Using Quantum ESPRESSO with PBEsol, we search for the biaxial strain in the (100) plane that brings the strain normal to the plane of Hg2Pb3Te5 (C2/m) to −3.216 % within 0.300 %. Runs can be carried out only at -2.4, -1.2, +1.2 and +2.4 %, with no intermediate settings.

We start at +1.2 % and obtain −1.517 %.

The value obtained so far is too high. It is known that a crystal that is stretched in a plane usually gets thinner across it, so the search moves to +2.4 % and obtains −3.013 %.

This lies within the tolerance, and the search ends after two runs.